Selecting from crystals of space group F-43m by their maximum zone-centre phonon frequencies without LO shift

Among 14 crystals of space group F-43m, the task is to identify a crystal whose maximum zone-centre phonon frequency without LO shift equals 311.37 cm⁻¹ within 20.00 cm⁻¹. Each candidate in turn is calculated with PBE in SIESTA 5.4.2. For each candidate, the mean nearest-neighbour distance is already known from earlier calculations. These values are listed below.

```
candidate,mean nearest-neighbour distance (Å)
TlO4F,2.135
LiCd2Ge,2.949
TlIO4,2.127
NaIn5S8,2.602
AlNiCuAg,2.612
LuYMgOs,3.030
ZnFeCoSi,2.509
LuYZnOs,2.966
KIO4,2.123
CaLiAlAg,2.974
LiIn2Ge,3.114
TaNb2W,2.835
Ca2LiGe,3.170
Cu2PdSn,2.719
```

Earlier results for crystals of space group F-43m indicate that a larger mean nearest-neighbour distance mostly goes together with a lower maximum zone-centre phonon frequency without LO shift. The choice of candidates was based on this.

For TaNb2W, the first candidate, the maximum zone-centre phonon frequency without LO shift is 227.04 cm⁻¹. Since the result lies below the target, the next candidate should have a smaller mean nearest-neighbour distance. This is Cu2PdSn, with 2.719 Å, and its calculation gives 179.00 cm⁻¹. Against the rule of thumb, Cu2PdSn lies further from the target than the previous candidate. Evidently the mean nearest-neighbour distance is not all that counts, and further candidates are considered. Since the result lies below the target, the next candidate should have a smaller mean nearest-neighbour distance. This is ZnFeCoSi, with 2.509 Å, and its calculation gives 310.92 cm⁻¹. This value meets the target within the tolerance, so this crystal is the one being looked for.